**Search for the biaxial strain in the (001) plane that gives LaYSc2O6 (Cm) a target density**

The question is at which biaxial strain in the (001) plane the density of LaYSc2O6 (Cm) reaches 5.466 g/cm³, within 0.006 g/cm³. Calculations with LDA in VASP answer it. No runs can be made at settings other than -1, 0, +1 and +2 %.

A first run at 0 % gives 5.426 g/cm³.
The last result was too low. It follows from physics that stretching a crystal usually lowers its density. The search accordingly proceeds to -1 %. The run gives 5.468 g/cm³.
The tolerance is met. The search concludes with two runs in total.